The question was which of 11 crystals of space group I4/mmm that contain tungsten had an elastic constant C11 of 533.2 GPa, within 9.0 GPa. It was answered by MACE-MPA-0 calculations in MACE 0.3.16, one candidate after another.

For each candidate, the formation energy from earlier calculations is given here.

```
candidate  formation energy (eV/atom)
W2MoN3                        -0.1442
TaCr2W2                        0.0485
Zr2WC3                        -0.5369
Hf2W3N5                       -0.7258
WAs2                           0.1912
V2WC3                         -0.2680
TaW2                          -0.1047
TaCo2W2                        0.0900
Hf2WC3                        -0.6347
TaW3Si8                       -0.3731
TaNb2W2                       -0.0779
```

Candidates were chosen using a trend seen in earlier results for crystals of space group I4/mmm that contain tungsten, where a higher formation energy mostly came with a lower elastic constant C11.

First, W2MoN3 was calculated, giving 543.1 GPa. The value exceeded the target, so the search moved to a higher formation energy, taking TaW2 (-0.1047 eV/atom). It gave 530.6 GPa. The search ended here, since this crystal was the one being looked for.